Calculations with MACE-MPA-0+D3(BJ) in MACE 0.3.16 are used to identify the strain along [11-20] under uniaxial stress that brings the transverse strain of Ga2TeSe (P3m1) to 0.29 %, within 0.04 %. The set of permitted settings comprises -1.6, -0.8, +0.8 and +1.6 % and nothing beyond these.

The first run, at −0.8 %, gives 0.20 %. It is known that a crystal that is stretched in one direction usually shrinks across it. As the value at this stage is too low, the search proceeds to −1.6 %, which gives 0.40 %. The settings −1.6 % and −0.8 % are adjacent among those available, and the target of 0.29 % lies between their results, yet neither result falls within the tolerance. The closer of the two is −0.8 %, with 0.20 %. Linear interpolation between the two results places the target at about −1.16 %.